# Selection of crystals of space group I4/mmm that contain oxygen by maximum zone-centre phonon frequency without LO shift

Among 8 crystals of space group I4/mmm that contain oxygen, one with a maximum zone-centre phonon frequency without LO shift of 616.1 cm⁻¹, within 20.0 cm⁻¹, was sought. Candidates were calculated one after another with MACE-MPA-0, using MACE 0.3.16.

The volume per atom of each candidate, known from earlier calculations, was as follows.

```
candidate  volume per atom (Å³)
Pb4Sb2O                    28.9
Sc2SO2                     14.0
AgPt2BiO4                  13.9
SrO2                       14.8
Hf2Pb3O7                   15.2
Pb4Bi2O                    30.0
Gd2YO2                     25.7
Pb4As2O                    26.5
```

Earlier results for crystals of space group I4/mmm that contain oxygen showed that those with a larger volume per atom mostly had a lower maximum zone-centre phonon frequency without LO shift, and this guided the choice of candidates.

The search began with SrO2, which gave 876.3 cm⁻¹. The value lay above the target, so Gd2YO2, with a larger volume per atom (25.7 Å³), followed. It gave 473.0 cm⁻¹. The result was too low, so a crystal with a smaller volume per atom was taken next: Hf2Pb3O7, whose volume per atom is 15.2 Å³. It gave 687.8 cm⁻¹. The search stopped at this point. Its guiding rule, applied to the results obtained so far, pointed to a volume per atom between 15.2 Å³ and 25.7 Å³. No untried candidate had a volume per atom in that interval. The nearest value found was 687.8 cm⁻¹, for Hf2Pb3O7.